## Volume per atom of LuN (rock salt) as a function of biaxial strain in the (001) plane

For LuN (rock salt), the biaxial strain in the (001) plane is sought at which the volume per atom equals 12.50 Å³ to within 0.03 Å³. Each run uses LDA in GPAW. The available settings are limited to -0.8, 0, +0.8 and +1.6 %.

We start at 0 %, which gives 12.65 Å³.

The value so far is too high. Since stretching a crystal usually gives it more volume, the next setting is -0.8 %, which gives 12.48 Å³.

The result lies within the tolerance, so the search stops here.